## Locating a crystal with a given formation energy among crystals that contain barium

In this exercise, the formation energy of 12 crystals that contain barium is calculated one candidate at a time, using PBEsol in Quantum ESPRESSO, until one comes within 0.1000 eV/atom of -0.8449 eV/atom. Earlier calculations have already provided the volume per atom for all the candidates, which are listed here.

```
candidate          structure  volume per atom (Å³)
BaLiF3      cubic perovskite                12.511
Ba2TiReO6              Fm-3m                12.624
Ba6SiGeO10             I-42m                16.731
Ba3Bi2O6              I4/mmm                19.075
Ba3Al2In2               Immm                35.633
Ba2ZrPbO6              Fm-3m                15.120
BaCaHf2O6               Amm2                13.882
BaSrI2F2                R-3m                31.539
BaS2                    Immm                29.201
BaHfAl2O6               Imm2                10.893
Ba2HfNbO6             P4/mmm                13.961
Ba2CaMoO6              Fm-3m                14.524
```

Previous work on crystals that contain barium shows that a larger volume per atom mostly comes with a higher formation energy, which gives us a sensible order in which to try the candidates.

1. The first candidate is Ba2CaMoO6, whose formation energy comes out at -2.7768 eV/atom.
2. Since the value is too low, we try BaSrI2F2, whose volume per atom is larger at 31.539 Å³. The result is -2.6856 eV/atom.
3. This is too low, so the next candidate should have a larger volume per atom: Ba3Al2In2, with 35.633 Å³. It gives -0.2938 eV/atom.

Over three runs, no crystal matched. Taking the results and the search rule together, the volume per atom of the crystal sought ought to lie between 31.539 Å³ and 35.633 Å³. No candidate left untried has a value in that range, so the search ends here. The best result was -0.2938 eV/atom, for Ba3Al2In2.